The task is to find, among 14 crystals of space group P3m1 that contain tin, a crystal whose maximum zone-centre phonon frequency without LO shift is 392.92 cm⁻¹, to within 20.00 cm⁻¹. Each candidate is calculated in turn with MACE-MPA-0 in MACE.

Each candidate's bulk modulus has been calculated before, and the values are summarised below.

```
candidate,bulk modulus (GPa)
Ge2SnTeSe2,28.7
Cu3Au3Sn5Sb,68.9
Mg4GeSnO8,102.9
Co3Ni4Sn4,143.6
MgSnPbTe3,40.3
V3Ge2Sn2C3,93.4
Ta4PtSnC4,123.6
Si11Sn,79.9
InAuPdSn,78.0
Si7Sn5,65.8
Si5SnPbC5,92.3
InCu3Au3Sn5,69.3
Si5Ge5Sn2,69.7
ZrHfSnPb3O9,123.6
```

Earlier results for crystals of space group P3m1 that contain tin show that those with a higher bulk modulus mostly have a higher maximum zone-centre phonon frequency without LO shift, and this guides the choice of candidates. The search starts with Si11Sn, which gives 423.40 cm⁻¹. This is above the target. A lower bulk modulus should help. Si5Ge5Sn2 has a bulk modulus of 69.7 GPa, and its result is 387.25 cm⁻¹. With this result the search ends: this crystal is the one that was looked for.